Pressure needed for a given volume per atom in InAlN2 (P-4m2)

The aim is to find the pressure at which InAlN2 (P-4m2) has a volume per atom of 12.56 Å³, within 0.02 Å³. Method: PET-MAD-S 1.6 in UPET 0.3.1. The available settings are 0, 1.5, 3 and 6 GPa, and no others can be run.

Starting at 1.5 GPa gives 12.66 Å³. So far the result is too high. Because pressure lowers the volume per atom, the search moves to 6 GPa, which gives 12.37 Å³.

A straight line through the last two runs reaches the target at about 3.1 GPa. The nearest available setting is 3 GPa, which gives 12.56 Å³. This is within the tolerance of the target, so the search ends.